We want to find the pressure at which AuSn8Sb (C222) has a lattice parameter b of 12.241 Å, within 0.030 Å. The runs are done with r2SCAN, using VASP. The calculations are limited to a fixed set of settings, namely 0, 2, 4 and 8 GPa, and no values in between are available.

A first run at 0 GPa yields 12.536 Å. The value so far is too high. Since pressure usually shortens the lattice parameters, the next setting should lie on the side this indicates, and so we take 2 GPa, which gives 12.320 Å. The last step went the right way but not far enough, so we go on to 8 GPa. This gives 11.939 Å. Treating the last two runs as lying on a straight line, the target falls at about 3.2 GPa. At 4 GPa, the nearest available setting, we find 12.170 Å. So the search stops short. The results for 2 GPa and 4 GPa, which are adjacent settings, bracket the target of 12.241 Å, but neither is close enough. Of the two, 4 GPa comes nearer, at 12.170 Å. Drawing a straight line between them, the target would be reached at about 3.1 GPa.